We look for the biaxial strain in its plane that gives NbW2S6 (single layer) a density of states near the Fermi level of 0.40 states/eV per atom, to within 0.01 states/eV per atom, using PBEsol in VASP. The only settings we can calculate are -2, -1, 0, +1 and +2 %.

The run at 0 % gives 0.35 states/eV per atom. Below target, direction unknown. Second run at -1 %: 0.40 states/eV per atom. That is within the tolerance. The search takes two runs in total.